Adjustment of biaxial strain in the (001) plane to a target band gap in Ga2O3 (C2/m)

We determine the biaxial strain in the (001) plane for which the band gap of Ga2O3 (C2/m) comes to 2.388 eV, within 0.010 eV, by a sequence of calculations with PBEsol in the unnamed plane-wave code. At settings other than -3, -2, -1 and 0 %, no runs could be done.

The calculation at 0 % serves as a starting point and gives 2.219 eV. Since the search began at an end of the range and the result there is too low, only one side of the range is left to examine. The calculation at -2 % gives 2.389 eV. The result therefore agrees with the target of 2.388 eV within the tolerance, and no further run is needed.